### Identifying a crystal with a target ionisation energy among films with (100) faces

The task was to identify which of 13 films with (100) faces has an ionisation energy of 6.1 eV within 0.1 eV. The ionisation energy was computed successively for individual candidates with r2SCAN in the unnamed plane-wave code.

As a starting point, the table below lists the band gap of each candidate as obtained in earlier calculations.

```
candidate        crystal structure                     film  band gap (eV)
BAsO4(100)                     I-4                    6.9 Å           4.07
Ga6Sb2AsP3(100)                 C2                   18.4 Å           1.00
KAuS(100)                     Cmcm                    6.3 Å           2.49
ZrHfO4(100)                   P2_1                    5.1 Å           3.99
Na3VO4(100)                  I-42m                   10.0 Å           3.30
LaTaO4(100)                  I-4m2                    8.0 Å           3.93
Al2CuAgTe4(100)              I-42m                    9.1 Å           0.98
CdAg2SiS4(100)               I-42m                   11.0 Å           1.41
InAg2BS4(100)                  I-4                   13.9 Å           1.58
LiSiNO(100)                 Pca2_1                    7.9 Å           4.09
ZrO2(100)                   Pca2_1                   10.5 Å           4.00
Hf2Ti2TeO7(100)                  –  12 Å, Te at the surface           0.61
Zn3Hg2Se5(100)                Imm2                    6.2 Å           1.65
```

The choice of candidates was guided by earlier results for films with (100) faces, in which a larger band gap mostly goes with a higher ionisation energy.

The search started with Zn3Hg2Se5(100), whose ionisation energy comes out as 5.8 eV.

Since the result is too low, KAuS(100), whose band gap is larger at 2.49 eV, was calculated next, giving 4.7 eV.

The value for KAuS(100) departs further from the target, against the expected trend, so the band gap evidently does not determine the outcome alone. To raise the result, we selected a crystal with a larger band gap: LiSiNO(100), at 4.09 eV. Its calculation yields 6.2 eV.

This agrees with the target of 6.1 eV within the tolerance, so this crystal is the one sought, identified after three runs.